The task: among 14 mercury-doped crystals, find one with a change in volume per atom of 2.687 %, within 0.100 %. Each candidate takes a PBEsol calculation in VASP 6.6.1, run one after another.

The table below lists the distance to the site's neighbours of every candidate, taken from earlier calculations.

```
candidate	crystal structure	defect	mean distance to neighbours (Å)
GaCuS2	R-3m	Hg-doped, cell of 28 atoms	2.6913
BeAuSb	P6_3mc	Hg-doped, cell of 24 atoms	2.7572
Li4InAgSn2	R-3m	Hg-doped, cell of 32 atoms	2.8413
GaIn2Sb3	P3m1	Hg-doped, cell of 24 atoms	2.7597
Al3GaO6	R3	Hg-doped, cell of 40 atoms	2.2283
K2AlF5	P4/mmm	Hg-doped, cell of 32 atoms	2.1574
BaMg2Tl	Heusler	Hg-doped, cell of 32 atoms	3.1993
GaIn4As5	R3m	Hg-doped, cell of 30 atoms	2.6084
Ti3Al8Mo	Imm2	Hg-doped, cell of 24 atoms	2.8328
InSb	zinc blende	Hg-doped, cell of 32 atoms	2.7803
Li9Al4	C2/m	Hg-doped, cell of 26 atoms	2.9350
AgInTe2	R-3m	Hg-doped, cell of 28 atoms	3.0330
NbAl10W	P312	Hg-doped, cell of 48 atoms	2.8739
Ag2BrCl	R-3m	Hg-doped, cell of 28 atoms	2.9953
```

Earlier results show a rule for mercury-doped crystals: if the distance to the site's neighbours is larger, the change in volume per atom is mostly smaller. The choice follows this rule. The first candidate is Hg-doped Li9Al4, with a change in volume per atom of 0.330 %. This lies below the target. A crystal with a smaller distance to the site's neighbours comes next, namely Hg-doped GaIn4As5 (2.6084 Å), and the result is -0.284 %. The rule of thumb fails for Hg-doped GaIn4As5: its result moved away from the target. The distance to the site's neighbours is not the whole story, so we go on. Since the value is too low, the next candidate has a smaller distance to the site's neighbours: Hg-doped K2AlF5 with 2.1574 Å, giving 5.492 %. To come down, we choose Hg-doped Al3GaO6, whose distance to the site's neighbours is larger, at 2.2283 Å. Its result is 2.743 %. That is close enough to the target of 2.687 %, so this crystal is the answer.